The question is which of 15 crystals that contain phosphorus has a minimum direct gap of 2.26 eV, within 0.10 eV. The minimum direct gap is calculated with PBE+D3(BJ) in VASP, one candidate at a time. The crystal structures had been relaxed with PBEsol before these calculations.

The mean atomic mass of each candidate is already known and is listed below.

| candidate | structure | mean atomic mass (u) |
|---|---|---|
| GaIn3As2P2 | Cm | 78.25 |
| Al2InP3 | P3m1 | 43.62 |
| Ga4AsP3 | Cm | 55.84 |
| GaIn2P3 | Imm2 | 65.38 |
| Ga5As3P2 | R3m | 63.53 |
| In7As3P4 | Cm | 82.31 |
| AlPO4 | I-4 | 20.33 |
| AlGa2P3 | P3m1 | 43.23 |
| Hg2P3Cl | C2/c | 88.26 |
| Al2In4Sb3P3 | Cm | 80.95 |
| K2Be2AsP | P-6m2 | 33.69 |
| K2PNO6 | Pm | 21.92 |
| GaP | wurtzite | 50.35 |
| Al2SbP | P3m1 | 51.67 |
| Na3PS4 | I-43m | 28.52 |

For crystals that contain phosphorus, earlier results show a smaller minimum direct gap mostly in those with a higher mean atomic mass. The search follows this.

First candidate: AlGa2P3, giving 1.53 eV.

Below the target. K2Be2AsP has a lower mean atomic mass, 33.69 u, and gives 1.10 eV.

Against the rule of thumb, K2Be2AsP moved the value away from the target. The mean atomic mass evidently does not decide alone. I continued from there. Since the value is too low, the next choice is AlPO4, whose mean atomic mass is lower at 20.33 u. The result is 5.73 eV.

A straight line through the last two results puts the target at a mean atomic mass of about 30.34 u. Of those left, Na3PS4 comes nearest (28.52 u), and it gives 2.20 eV.

This crystal is the one being sought, so the search ends after four runs.